Calculations with PBEsol in VASP are used to track down the strain along [110] under uniaxial stress at which the volume per atom of BaSn3Pb2O9 (P4/mmm) comes to 13.91 Å³, allowing a margin of 0.02 Å³. Because runs can only be performed at 0, +1.5, +3 and +4.5 %, the question comes down to choosing among these settings.

To begin with, a run at 0 % gives 13.70 Å³. It is known that stretching a crystal usually gives it more volume. Since the value found so far is too low, the search shifts accordingly to +1.5 %, where the result is 13.80 Å³. On a linear estimate, the target lies at about +3.1 %. The nearest setting that can be used is +3 %, and it gives 13.90 Å³. The result sits close enough to the target to count as a hit, and the search finishes after three runs.